Formation energy as the selection criterion among crystals of space group Pmm2 that contain phosphorus

This search looked for a formation energy of −0.072 eV/atom, within 0.007 eV/atom, among 8 crystals of space group Pmm2 that contain phosphorus. The formation energy was computed candidate by candidate with PBEsol in the unnamed plane-wave code. For reference, the candidates' volumes per atom from earlier calculations were as follows.

| candidate | volume per atom (Å³) |
|---|---|
| In6Sb5P | 32.93 |
| AlAsPN | 15.35 |
| Ta2NbPO10 | 11.39 |
| Al6Sb3AsP2 | 24.93 |
| Na4Cr4As3P | 18.43 |
| Al2B4AsP5 | 14.51 |
| In6Sb3AsP2 | 30.27 |
| Ga6Sb3AsP2 | 24.53 |

The search drew on earlier results for crystals of space group Pmm2 that contain phosphorus, in which a larger volume per atom mostly coincided with a higher formation energy. The first calculation, for Al6Sb3AsP2, returned −0.273 eV/atom. Since the value fell short of the target, In6Sb3AsP2 was chosen for its larger volume per atom of 30.27 Å³. Its result was −0.101 eV/atom. Linear estimate of the volume per atom at the target: about 31.17 Å³. Nearest remaining candidate: In6Sb5P (32.93 Å³). Result: −0.076 eV/atom. Target met by In6Sb5P: −0.076 eV/atom, after three runs.